### Volume per atom of Pd4SiGe (P-6) as a function of biaxial strain in the (0001) plane

The biaxial strain in the (0001) plane at which the volume per atom of Pd4SiGe (P-6) equals 14.50 Å³, to within 0.01 Å³, is found by calculations in VASP with r2SCAN. Runs can be carried out at -2.25, -1.5, -0.75 and 0 % and at no other setting.

A first calculation at 0 % returns 14.59 Å³.

The current result is too high. It is known that stretching a crystal usually gives it more volume. The search therefore moves to −1.5 %, which yields 14.51 Å³. The result lies within the tolerance, and the search stops here, after two runs.